**Looking through crystals that contain tin for a target band gap**

I looked for a crystal with a band gap of 4.673 eV, within 0.200 eV, among 12 crystals that contain tin, working through them one at a time with G0W0@PBEsol in VASP. The crystal structures themselves had been relaxed beforehand with PBE.

The mean atomic mass was known beforehand for all candidates, and I have listed it in the table below.

```
candidate           mean atomic mass (u)
TiSnPb2O6 (Pmm2)                   67.70
Ti2SnO6 (C222)                     34.49
SnC (zinc blende)                  65.36
SnO2 (P3_121)                      50.24
SnC (wurtzite)                     65.36
Cs2SnCl6 (Fm-3m)                   66.36
Zr2NiPtSn2 (R3m)                  112.27
TiSiSn2O8 (C2/m)                   36.78
Sr2TiSnO6 (Fm-3m)                  43.78
SnO2 (I4_1/amd)                    50.24
SnSiO4 (Cmmm)                      35.13
BaSrTiSnO6 (F-43m)                 48.75
```

In earlier results for crystals that contain tin, the ones with a higher mean atomic mass mostly have a smaller band gap, so I picked candidates with that in mind.

For SnC (zinc blende), the first one I calculated, the result was 1.085 eV. This was too low, which called for a lower mean atomic mass. I chose Ti2SnO6 at 34.49 u, and the result was 5.572 eV. From a straight line through the last two results I estimated a mean atomic mass of about 40.68 u, and Sr2TiSnO6, at 43.78 u, was the closest one still untried. Its result was 4.809 eV. That makes this crystal the one being looked for, and the search stops here.